Finding the strain along [11-20] under uniaxial stress that gives Ta2WB6 (R-3m) the transverse strain we want

We now use VASP and r2SCAN to find out at what strain along [11-20] under uniaxial stress the transverse strain of Ta2WB6 (R-3m) comes to 0.3 %, allowing a tolerance of 0.1 %. Only the following settings are available for the runs: -2, -1, +1 and +2 %.

At -2 %, the first run comes out at 0.6 %. So far the value is too high. Since a crystal that is stretched in one direction usually shrinks across it, the next setting to try is -1 %, which gives 0.3 %. That falls within the tolerance, and the search is complete.